## A crystal of the required bulk modulus among crystals of space group P-6m2 that contain sulfur

Using rVV10 in the unnamed plane-wave code, we calculated the bulk modulus of one candidate at a time, looking among 10 crystals of space group P-6m2 that contain sulfur for a value of 53.73 GPa within 0.60 GPa.

The formation energy of each candidate was already known from earlier calculations and is listed below.

\begin{tabular}{lr}
\hline
candidate & formation energy (eV/atom) \\
\hline
PtMoS4 & -0.3854 \\
TaWS4 & -1.0121 \\
GaTlSeS & -0.3533 \\
VSbS4 & -0.3946 \\
NbVS4 & -1.0624 \\
NbSbS4 & -0.5386 \\
NbRuS4 & -0.7218 \\
TaSbS4 & -0.5248 \\
NbMoS4 & -1.0531 \\
NbFeS4 & -0.7542 \\
\hline
\end{tabular}

For crystals of space group P-6m2 that contain sulfur, earlier results indicated that a higher formation energy mostly went with a lower bulk modulus. We used this to choose among the candidates.

We began with VSbS4 and obtained 40.18 GPa. The value lay below the target, so the search moved to a lower formation energy. For NbFeS4, with -0.7542 eV/atom, the calculation gave 50.60 GPa. The last value fell short of the target, so TaWS4, with its lower formation energy of -1.0121 eV/atom, was calculated next, giving 58.04 GPa. After three runs, the search was stopped. The results gathered and the guiding rule placed the formation energy of the wanted crystal between -1.0121 eV/atom and -0.7542 eV/atom, but no remaining candidate had a value there. Of the crystals computed, NbFeS4 came closest, with 50.60 GPa.